This section searches for the share of Ta replaced by Hf that gives Ta3Sn (Pm-3n) a lattice parameter a of 5.271 Å, with a tolerance of 0.002 Å. All runs use PBEsol, as implemented in VASP. Calculations are available only at 0, 4.17, 8.33 and 16.67 %.

The search begins at 0 %, with a result of 5.263 Å. Settings on only one side remain after the first run, at an extreme setting, returned a value that is too low. Running 4.17 % next gives 5.272 Å.

This run is within the tolerance, and the search concludes after two runs. Interpolation between the runs places exactly 5.271 Å at about 3.71 %.